## Searching crystals of four elements for a target formation energy

Among 9 crystals of four elements, one with a formation energy of −0.7489 eV/atom is sought. The tolerance is 0.1000 eV/atom. Candidates are calculated one after the other with PBEsol in VASP. Each candidate already has a calculated mean nearest-neighbour distance. The values are as follows.

| candidate | structure | mean nearest-neighbour distance (Å) |
|---|---|---|
| Ca2CdSe2F2 | P-4m2 | 2.47 |
| HfTiMo2O8 | Immm | 2.00 |
| K2TaNbO6 | I4mm | 2.12 |
| Ba2YNbO6 | Fm-3m | 2.21 |
| MgCdSn2O6 | R3 | 2.07 |
| MnFeNi9Pd | Amm2 | 2.46 |
| LuMnCoSi2 | I-4m2 | 2.40 |
| In8Co2AgAu | P422 | 2.77 |
| CsLaAu4O8 | I-4 | 2.10 |

Earlier results cover crystals of four elements. In them, a higher formation energy usually accompanies a larger mean nearest-neighbour distance. That trend guides which candidate comes next.

First candidate: HfTiMo2O8. The calculation gives −2.5739 eV/atom. The value falls short. A larger mean nearest-neighbour distance should help. LuMnCoSi2 has 2.40 Å and gives −0.7424 eV/atom. The match is found. The search ends here, after two runs.